We searched among 15 films with (0001) faces for one with a surface energy of 0.916 J/m², within 0.100 J/m², calculating the surface energy of one candidate at a time with r2SCAN in GPAW 26.7.0. The table below lists the mean nearest-neighbour distance of each candidate, taken from earlier calculations.

```
candidate	crystal structure	film	mean nearest-neighbour distance (Å)
Cu3Sn(0001)	P6_3/mmc	4.3 Å	2.593
GaAs(0001)	R-3m	6.7 Å	2.380
Bi(0001)	R-3m	3.9 Å	3.085
Te(0001)	P3_121	4.0 Å	2.581
Na3Sb(0001)	P6_3/mmc	4.8 Å	3.046
Al(0001)	P6_3/mmc	7.1 Å	2.812
WSi2(0001)	P6_222	4.4 Å	2.530
Ag(0001)	P6_3/mmc	4.7 Å	2.908
Zr3Al(0001)	P6_3/mmc	5.0 Å	2.929
La(0001)	hcp	8.9 Å	3.711
Zr(0001)	P6/mmm	14.5 Å	2.985
Na3Bi(0001)	P6_3/mmc	19.2 Å	3.157
WMo2(0001)	CdI2 type	5.4 Å	2.526
B(0001)	R-3m	4.2 Å	1.703
NbSi2(0001)	P6_222	13.1 Å	2.572
```

The choice was guided by earlier results for films with (0001) faces: among them, a larger mean nearest-neighbour distance mostly came with a lower surface energy. For the first candidate, Cu3Sn(0001), the calculation gave 1.029 J/m². Being too high, the result led to the choice of Al(0001), a crystal with a larger mean nearest-neighbour distance of 2.812 Å, which yielded 0.870 J/m². This crystal fell within the tolerance, so the search was complete after two runs.